# Tuning the volume per atom of ZnCdO2 (P4/mmm) by strain along [001] under uniaxial stress

The question here is which strain along [001] under uniaxial stress gives ZnCdO2 (P4/mmm) a volume per atom of 11.58 Å³, within 0.01 Å³. We calculate the volume per atom with HSE06, using the unnamed code. We can only run the calculations at 0, +1.2, +2.4 and +3.6 %.

The first run, at +2.4 %, gives 11.67 Å³. The current value is too high, and stretching a crystal usually gives it more volume. The next setting is therefore 0 %. It returns 11.58 Å³. The search stops here, with two runs in total, because this value matches 11.58 Å³ closely enough.